Take 11 point defects in crystals that contain arsenic. We look for a change in volume per atom of 2.6 %, with a tolerance of 0.2 %. We calculate one crystal after another with SevenNet-l3i5 in SevenNet 0.13.0.

From earlier calculations, we already know the distance to the site's neighbours of each candidate. Here they are.

| candidate | crystal structure | defect | mean distance to neighbours (Å) |
|---|---|---|---|
| ZnCdSi2As4 | I-4 | Ag-doped, cell of 40 atoms | 2.5951 |
| Al3InAs4 | I4/mmm | Cd-doped, cell of 32 atoms | 2.9099 |
| In4SbAs3 | P-43m | 12.5% Cd | 2.6911 |
| Li2Zn2AsP | R3m | Si-doped, +1.2% biaxial strain in the (0001) plane, cell of 24 atoms | 2.5340 |
| CsKAs2F12 | P-1 | 16.7% Si | 1.7241 |
| AlGaAsP | Pmm2 | In-doped, cell of 32 atoms | 2.5867 |
| GaIn2As3 | P3m1 | 16.7% Te | 2.9619 |
| Al7As3P4 | R3m | 8.33% Sn | 2.6395 |
| AlInSbAs | P3m1 | 11.1% Sn | 2.7330 |
| AlGa2As3 | I-4m2 | Zn-doped, cell of 30 atoms | 2.4891 |
| Al4As3P | R3m | Se-doped, cell of 32 atoms | 2.5734 |

Here is a rule of thumb for point defects in crystals that contain arsenic. When the distance to the site's neighbours is larger, the change in volume per atom is mostly larger, too. Earlier results support this, and we use it to choose.

We calculate Se-doped Al4As3P first and get 1.1 %. Too low. We move to AlInSbAs with 11.1% Sn, whose distance to the site's neighbours is larger at 2.7330 Å. That gives 1.4 %. The result is too low, so the next distance to the site's neighbours should be larger. Cd-doped Al3InAs4 has 2.9099 Å. It gives 4.9 %. Let me write down the range: 2.7330 Å to 2.9099 Å. That is where the distance to the site's neighbours of the crystal we want should fall, given the rule and the results so far. Next to it go the untried candidates. None of them fits inside the range. The search closes after three runs, with AlInSbAs with 11.1% Sn nearest at 1.4 %.